# Target minimum direct gap within a group of crystals that contain magnesium

Among 12 crystals that contain magnesium, which one has a minimum direct gap of 3.474 eV, within 0.100 eV? revPBE+D3(BJ) calculations in CP2K are run for one candidate at a time. Candidates and their known mean atomic mass:

```
candidate,structure,mean atomic mass (u)
Mg3ZnO4,Pm-3m,25
Mg5Zn2O7,I4/mmm,26
Mg3ZnO4,P4/mmm,25
Mg3ZnO4,R-3m,25
MgCdS2,P4/mmm,50
Mg2GeSnO6,R3,34
MgS2,R-3m,29
MgZnO2,P4/mmm,30
MgF2,Pa-3,21
Mg3CdF8,C2/m,28
Mg5TeSe4,I-4m2,57
MgO2,R-3m,19
```

For crystals that contain magnesium, earlier results indicate that the minimum direct gap is mostly smaller where the mean atomic mass is higher. The search uses this to decide which candidate to try.

1. First candidate: Mg3ZnO4 (P4/mmm), with 3.602 eV.
2. The result is above the target. Mg5Zn2O7 has a higher mean atomic mass (26 u) and is tried next. It gives 3.399 eV.

With 3.399 eV, Mg5Zn2O7 is close enough to 3.474 eV. The search ends after two runs.